This section describes a search for the share of As replaced by P that brings the volume per atom of GaAlAs2 (Pmc2_1) to 20.03 Å³, within 0.10 Å³. All runs use LDA in GPAW 26.7.0. The set of admissible settings is restricted to 0, 25, 50, 75 and 100 %.

The first run, at 50 %, gives 21.18 Å³. This is too high. Since a single run does not show in which direction to move, a second run is made at 100 %, giving 20.09 Å³. The result matches the target within the tolerance, and the workflow stops after two runs.